Which biaxial strain in the (010) plane brings the strain normal to the plane of BN (Fmm2) to 0.072 %, give or take 0.008 %? The answer comes from rev-vdW-DF2 calculations in Quantum ESPRESSO. Results are available for -1, -0.5, +0.5 and +1 %, and nowhere in between.

At -1 %, the starting run gives -0.081 %. A first run at the edge of the range gave a value that was too low. Because settings remain on one side only, -0.5 % is tried next. It gives -0.038 %. Following a straight line through the last two points, the target should be reached near +0.78 %. At +1 %, the closest available setting, the result is 0.073 %. With the target of 0.072 % met within the tolerance, the search ends.